Calculations with r2SCAN in the unnamed plane-wave code were used to establish the isotropic strain at which GaN (zinc blende) attained a width of the top valence band of 3.59 eV, with a tolerance of 0.02 eV. The grid of settings comprised 0, +1, +2.5 and +3 % only.

A first calculation was made at 0 % and gave 3.72 eV. Since the result from the extreme setting used first was too high, all remaining candidates lay on one side of it. The run with +2.5 % followed and yielded 3.37 eV. From the last two points, a linear estimate put the target at roughly +0.93 %. The closest setting, +1 %, was used next and gave 3.58 eV. This agreed with the target of 3.59 eV within the tolerance, and no more runs were needed after three runs.